# Finding a crystal with a given formation energy among crystals that contain calcium

This search looks through 9 crystals that contain calcium for a formation energy of -0.67 eV/atom, within 0.10 eV/atom. I ran PBE calculations in CP2K for one candidate after another. The table below gives the volume per atom of each candidate, taken from earlier calculations.

\begin{tabular}{lr}
\hline
candidate & volume per atom (Å³) \\
\hline
CaPd2P2 (I4/mmm) & 17.2 \\
CaIrSO2 (P4/mmm) & 15.5 \\
CaCu2PbSe4 (P4/mmm) & 24.3 \\
Ca2ZrSnO6 (P4/mmm) & 14.0 \\
CaBi2 (Cmcm) & 31.6 \\
CaOsSO2 (P4/mmm) & 15.6 \\
Ca2AuGe (Amm2) & 25.7 \\
CaTiO3 (cubic perovskite) & 11.7 \\
CaTi4O8 (R-3m) & 13.4 \\
\hline
\end{tabular}

Earlier results for crystals that contain calcium show that those with a larger volume per atom mostly have a higher formation energy. I use this to guide the choice.

I started with CaBi2 and obtained -0.54 eV/atom.

To bring the value down, I picked Ca2AuGe, with a smaller volume per atom (25.7 Å³), and got -0.66 eV/atom.

With this result inside the tolerance, I have found the crystal, after two runs.